I looked for the strain along [0001] under uniaxial stress that gives Si9Ge (R3m) a transverse strain of 0.139 %, allowing 0.030 % either way. The calculations use PBEsol in VASP 6.6.1. The available runs cover -1.6, -0.8, +0.8 and +1.6 % and nothing in between.

My first calculation is at −1.6 %. It gives 0.299 %. With the value too high, I used what is known from physics: a crystal that is stretched in one direction usually shrinks across it. That pointed me to +0.8 %, and the run gave −0.145 %.

From a straight line through the last two runs I expect the target near −0.74 %, so I go to −0.8 %, the closest available. The result is 0.146 %. This result meets the target within the tolerance, and three runs were enough.